## Searching crystals of space group I-4m2 for a chosen maximum zone-centre phonon frequency without LO shift

In this example we search 15 crystals of space group I-4m2 for one with a maximum zone-centre phonon frequency without LO shift of 647 cm⁻¹, within 20 cm⁻¹. Each candidate's maximum zone-centre phonon frequency without LO shift is calculated in turn with PBEsol in the unnamed plane-wave code. Here is the bulk modulus of each candidate, as found in earlier calculations.

| candidate | bulk modulus (GPa) |
|---|---|
| TiCu2Ag | 147.3 |
| Ga2InP3 | 77.9 |
| ZrHfNb2N4 | 302.9 |
| NbWO4 | 219.8 |
| Ga2InN3 | 167.7 |
| InNiAu2 | 155.3 |
| SiGe9 | 70.5 |
| ZrHf2NbN4 | 290.2 |
| NbAl2Ru | 180.9 |
| AlCuAu2 | 160.4 |
| AlCu2Pt | 187.0 |
| AlGa2In2Sb5 | 47.7 |
| TiTaNb2C4 | 315.7 |
| SrNiAgAs2 | 80.7 |
| GaIn2Bi3 | 37.6 |

A helpful pattern from earlier results on crystals of space group I-4m2 is that a higher bulk modulus usually comes with a higher maximum zone-centre phonon frequency without LO shift. We follow it when choosing.

We start with SiGe9, whose maximum zone-centre phonon frequency without LO shift comes out as 388 cm⁻¹. Too low. Following the rule of thumb, we move to a higher bulk modulus and try NbWO4 (219.8 GPa), which gives 616 cm⁻¹. We are below the target, so we go to ZrHfNb2N4, whose bulk modulus is higher at 302.9 GPa. This gives 565 cm⁻¹. This time the rule of thumb fails: ZrHfNb2N4 is further from the target than before. So bulk modulus is not all that counts, and we keep going. Since the value is too low, we look for a higher bulk modulus. TiTaNb2C4 has 315.7 GPa, and its result is 662 cm⁻¹. That is close enough to the target of 647 cm⁻¹, so the search ends with this crystal.